### Biaxial strain in the (110) plane needed for a target band gap of InSb (zinc blende)

Aim: find the biaxial strain in the (110) plane at which the band gap of InSb (zinc blende) reaches 0.38 eV, within 0.01 eV. Calculations with HSE06 in VASP answer this. Only the settings -1.6, -0.8, 0 and +0.8 % can be computed.

The search starts at 0 %. The result is 0.33 eV.
The result lies below the target. A second run at +0.8 % is needed to find the direction. It gives 0.23 eV.
This moved away from the target. Going the other way, to -0.8 %, gives 0.38 eV.
This is close enough. The search stops.